Which of 11 crystals of two elements reaches a density of 3.046 g/cm³, within 0.200 g/cm³? To answer this, I computed the density of one candidate at a time with PBE in VASP.

The mean atomic mass of each candidate is already known and is listed in the table below.

| candidate | structure | mean atomic mass (u) |
|---|---|---|
| ZrO3 | P2_1/m | 35 |
| ScAg | CsCl type | 76 |
| Zr3B | Pm-3n | 71 |
| Fe3Pb | Fm-3m | 94 |
| Si2Se | Pm | 45 |
| BF | P4_2/mmc | 15 |
| Ni2Cu | P-62m | 60 |
| Co3O | Cu3Au type | 48 |
| In3S2 | P6/mmm | 82 |
| MgO | Amm2 | 20 |
| KMn | CsCl type | 47 |

For crystals of two elements, previous results indicate that the density is mostly higher when the mean atomic mass is higher. This guided my selection. The first candidate was In3S2, for which I obtained a density of 4.900 g/cm³. Since the result is above the target, the next candidate was Zr3B, with a lower mean atomic mass of 71 u. This gave 6.443 g/cm³. With Zr3B, the value went the wrong way, despite the rule of thumb. I conclude that the mean atomic mass is not all that counts, and I continued with the remaining candidates. Since the result is above the target, the next candidate was Si2Se, with a lower mean atomic mass of 45 u. This gave 3.041 g/cm³. The crystal thus meets the criterion, and the search was complete after three runs.